## Locating the biaxial strain in the (100) plane that yields a desired mean nearest-neighbour distance for AlIn2N3 (Cmc2_1)

This section locates the biaxial strain in the (100) plane at which the calculated mean nearest-neighbour distance of AlIn2N3 (Cmc2_1) equals 1.9961 Å, within 0.0010 Å. All runs use PBEsol+D3 in SIESTA. Only the settings 0, +0.75, +1.5 and +2.25 % are admissible for the calculations.

We start at 0 % and obtain 1.9805 Å. +1.5 % is chosen next because the value is too low and stretching a crystal usually moves its atoms apart. This run gives 1.9929 Å. The last step went in the right direction but not far enough, so +2.25 % is next. It gives 1.9997 Å. The target of 1.9961 Å is bracketed by the neighbouring settings +1.5 % and +2.25 %, and no setting lies in between. Of the two, +1.5 % comes closer with 1.9929 Å, still outside the tolerance. Linear interpolation suggests about +1.85 %.